Using the unnamed code at the PBE level, I search for the biaxial strain in the plane normal to [111] that brings the shortest interatomic distance of KTaO3 (cubic perovskite) to 2.008 Å, with a tolerance of 0.001 Å. Calculations were feasible at -2.5, -2, -1.5, -1, -0.5 and 0 % and at no other setting.

At 0 %, the first calculation yields 2.012 Å. At this point my result was too high. It is known that stretching a crystal usually moves its atoms apart, so the next setting I chose was -0.5 %, and it yielded 2.008 Å. This matches the target of 2.008 Å within the tolerance, so I stopped the search after two runs.